**BaZnO2 (P3_121): matching a target volume per atom by adjusting the biaxial strain in the (0001) plane**

The question here is at which biaxial strain in the (0001) plane the volume per atom of BaZnO2 (P3_121) reaches 17.612 Å³, within 0.020 Å³. We answer it with CHGNet 0.3.0 calculations in the chgnet package. Runs can be done at -0.75, 0, +0.75 and +1.5 %, but not at any setting in between or beyond.

At -0.75 %, the first result is 17.489 Å³.
The value we have is too low, and we know that stretching a crystal usually gives it more volume. That points us to +0.75 %. This run gives 17.717 Å³.
A linear estimate from the last two runs points to about +0.06 %. We use 0 %, the nearest setting we can run, and obtain 17.605 Å³.
This run at 0 %, with 17.605 Å³, is close enough to 17.612 Å³, and the search ends here after three runs.